It is to be found which of 11 crystals that contain lutetium reaches a band gap of 2.18 eV to within 0.10 eV. For this, PBEsol calculations in FLEUR are run on one candidate at a time. The crystal structures had been relaxed with r2SCAN before these calculations were made. The mean atomic mass of each candidate is already known and is listed below.

```
candidate          mean atomic mass (u)
CsLuSe2 (R-3m)                   116.46
LuNbO4 (Cmmm)                     55.31
LuTaO4 (P-4m2)                    69.99
CsLuSeS (P2/m)                   104.73
Lu2Pd2Pb (P4/mbm)                154.00
LuYO3 (P3m1)                      62.37
Lu2BiN (P4/nmm)                  143.23
LuPt5 (P6/mmm)                   191.73
LuInO3 (R-3)                      67.56
LuMgCuAs2 (P3m1)                  82.53
LuAu (CsCl type)                 185.97
```

In choosing candidates, use is made of earlier results for crystals that contain lutetium, in which a smaller band gap was mostly found where the mean atomic mass was higher.

A first calculation was made for CsLuSe2, giving 1.69 eV. Since the result was too low, CsLuSeS was chosen next for its lower mean atomic mass of 104.73 u. A value of 1.73 eV was obtained. The value is too low. The search moves to a lower mean atomic mass. For LuTaO4, with 69.99 u, the result is 2.12 eV. This crystal is therefore taken to be the one sought, and the search is concluded after three runs.